# Search over biaxial strain in the (0001) plane for a target volume per atom in BaHfSi3O9 (P-6c2)

The aim is to determine the biaxial strain in the (0001) plane for which BaHfSi3O9 (P-6c2) attains a volume per atom of 14.07 Å³, within a tolerance of 0.02 Å³. The calculations are carried out in UPET with PET-MAD-S 1.6. Calculations are available only at the following settings: -0.8, 0, +0.8 and +1.6 %.

At 0 %, the initial calculation yields 14.20 Å³.

So far the result is too high. It is known that stretching a crystal usually gives it more volume. The search therefore moves to -0.8 %, which yields 14.07 Å³.

This value meets the target of 14.07 Å³ within the tolerance, which concludes the search.